### The formation energy across crystals that contain aluminium and the search for a target value

Among 11 crystals that contain aluminium, we look for a formation energy of −0.250 eV/atom, within 0.040 eV/atom, and run vdW-DF-C09 in SIESTA 5.4.2 on one candidate at a time. The following table collects the volume per atom of the candidates, taken from earlier calculations.

```
candidate          volume per atom (Å³)
Al5As2P3 (R3m)                     21.8
AlGa2SbAs2 (P3m1)                  25.5
AlSbAsP (R3m)                      23.9
AlB3As2P2 (Cm)                     15.0
BaZrAl4SiGe3 (Pm)                  21.4
YAl3P2N2 (Cm)                      16.5
AlPSe4 (I-4)                       25.4
AlGaIn3N5 (Cm)                     13.8
AlGaIn2Sb3As (Cm)                  30.7
Al7InAs3P5 (Cm)                    22.4
Hf2Al2O7 (C2/m)                    11.9
```

The search draws on earlier results for crystals that contain aluminium, in which the formation energy is mostly higher where the volume per atom is larger.

The search starts with AlPSe4 and yields −0.361 eV/atom. Too low. The next candidate, AlGa2SbAs2, has a larger volume per atom (25.5 Å³) and yields −0.235 eV/atom. This crystal meets −0.250 eV/atom, and the search concludes.